Our task is to find a crystal. It should have a volume per atom of 11.6 Å³, within 0.6 Å³. The candidates are 8 crystals that contain indium, and we calculate them one by one with PBE in VASP 6.6.1. The table below lists the mean atomic mass of every candidate. These values are already known.

| candidate | structure | mean atomic mass (u) |
|---|---|---|
| InTe4 | Pm-3m | 125.0 |
| GaInN2 | P3m1 | 53.1 |
| InTe | CsCl type | 121.2 |
| AlIn2Sb2As | Cmmm | 95.8 |
| In2B | I4/mmm | 80.1 |
| InPd2 | fluorite | 109.2 |
| ZnIn2O6 | P-3m1 | 43.4 |
| In3Se | Cu3Au type | 105.9 |

The mean atomic mass is a good guide here. For crystals that contain indium, earlier results show that a higher mean atomic mass mostly means a larger volume per atom. We choose candidates with this in mind. We start with InPd2. The calculation gives 19.9 Å³. This result is too high. So we pick a crystal with a lower mean atomic mass. We choose In2B, whose mean atomic mass is 80.1 u. It gives 19.7 Å³. The result is above what we want. We turn to GaInN2, which has a lower mean atomic mass of 53.1 u. Its calculation gives 13.9 Å³. The target is lower than this. We move to a crystal with a lower mean atomic mass. That is ZnIn2O6, at 43.4 u. The result is 11.6 Å³. This is the crystal we were looking for. The search stops here.